## Biaxial strain in the (001) plane required for a target net spin moment per atom in Fe (bcc)

This record addresses the following question: at which biaxial strain in the (001) plane does the net spin moment per atom of Fe (bcc) reach 2.30 μB, within 0.01 μB? The answer is determined by calculations with PBE in CP2K 2026.2. The search is restricted to the computed settings, namely -1.5, 0, +1.5 and +3 %.

The run at 0 %, the first of the series, gives 2.20 μB. As the result falls short of the target and its dependence is not yet known, a further run is made at +1.5 %. It gives 2.23 μB. The change was in the correct direction but too small, so the search continues to +3 %, which gives 2.29 μB. As the result falls within the tolerance, the search is complete.